I want the lattice parameter c of ZrTi2Pb3O9 (Cmmm) to come to 4.058 Å, within 0.003 Å, and I search for the pressure that achieves this with MACE-MPA-0 calculations in MACE 0.3.16. Keep in mind that the calculations cover just 0, 2.5, 5 and 7.5 GPa. Values in between were not computed.

I begin with 0 GPa, which yields 4.074 Å. The value so far is too high. Since pressure usually shortens the lattice parameters, I know which side to search on, and I try 2.5 GPa next. It gives 4.057 Å. This is within the tolerance of the target, so I stop here after two runs.